# Which of the lead-doped crystals has the wanted substitution energy

Among 13 lead-doped crystals, we look for a substitution energy of 1.04 eV, within 0.20 eV. Calculations with MACE-MPA-0 in MACE test the candidates one after another. The distance to the site's neighbours of every candidate is known from earlier calculations. Here they are.

```json
[
  {"candidate": "ZnGa2Te4", "crystal structure": "I-4", "defect": "Pb-doped, cell of 35 atoms", "mean distance to neighbours (Å)": 3.0153},
  {"candidate": "HfTiBN", "crystal structure": "R3m", "defect": "Pb-doped, cell of 28 atoms", "mean distance to neighbours (Å)": 2.4567},
  {"candidate": "Ga3AlN4", "crystal structure": "Pm", "defect": "Pb-doped, cell of 32 atoms", "mean distance to neighbours (Å)": 2.2125},
  {"candidate": "AlGaIn4P6", "crystal structure": "Cm", "defect": "Pb-doped, cell of 48 atoms", "mean distance to neighbours (Å)": 2.6846},
  {"candidate": "AlGaInAs3", "crystal structure": "Pm", "defect": "Pb-doped, cell of 24 atoms", "mean distance to neighbours (Å)": 2.7487},
  {"candidate": "Fe6Ge2B", "crystal structure": "P-62m", "defect": "Pb-doped, cell of 27 atoms", "mean distance to neighbours (Å)": 2.6439},
  {"candidate": "Al3GaO6", "crystal structure": "Cm", "defect": "Pb-doped, cell of 30 atoms", "mean distance to neighbours (Å)": 2.2535},
  {"candidate": "Ni3Sn", "crystal structure": "P6_3/mmc", "defect": "Pb-doped, cell of 24 atoms", "mean distance to neighbours (Å)": 2.6965},
  {"candidate": "GaInSeS", "crystal structure": "–", "defect": "Pb-doped, sheet, cell of 36 atoms", "mean distance to neighbours (Å)": 2.6706},
  {"candidate": "TiAs", "crystal structure": "P6_3/mmc", "defect": "Pb-doped, cell of 32 atoms", "mean distance to neighbours (Å)": 2.8197},
  {"candidate": "AlIn4Sb5", "crystal structure": "Cm", "defect": "Pb-doped, cell of 30 atoms", "mean distance to neighbours (Å)": 2.9833},
  {"candidate": "TiAl", "crystal structure": "P4/mmm", "defect": "Pb-doped, cell of 32 atoms", "mean distance to neighbours (Å)": 2.9235},
  {"candidate": "Al2GaIn2N5", "crystal structure": "R3m", "defect": "Pb-doped, cell of 30 atoms", "mean distance to neighbours (Å)": 2.2013}
]
```

For lead-doped crystals, earlier results help. When the distance to the site's neighbours is larger, the substitution energy is mostly lower. The choice follows this trend.

For Pb-doped HfTiBN, the first candidate, the calculation gives 5.50 eV. That is too high. So a crystal with a larger distance to the site's neighbours comes next: Pb-doped ZnGa2Te4, whose distance to the site's neighbours is 3.0153 Å. It gives 0.92 eV. Close enough. This is the crystal with a result near 1.04 eV, and no more candidates are needed.